Target: a minimum direct gap of 3.554 eV for MgZnO2 (R3m), tolerance 0.010 eV. Variable: pressure. Calculations: HSE06@PBE in GPAW 26.7.0. The geometries used here come from an earlier relaxation with PBEsol. Calculations can be carried out for 0, 2, 4 and 8 GPa only, and at no other setting.

Starting at 2 GPa, the calculation gives 3.505 eV. This is below the target. One run does not show which direction to go, so a second run is made at 4 GPa. It gives 3.557 eV. This is within tolerance of the target, and the search ends.